Runs with PET-MAD-S 1.6 in UPET 0.3.1 determine at which biaxial strain in the (111) plane the strain normal to the plane of AlRu (CsCl type) equals 0.53 %, within 0.10 %. The search is limited to the settings -1.5, -0.75, +0.75 and +1.5 %.

We start at +1.5 % and obtain -0.90 %. The current result is too low, and a crystal that is stretched in a plane usually gets thinner across it. The next run therefore uses -0.75 % and yields 0.47 %. This lies within the tolerance of the target, so the search ends here.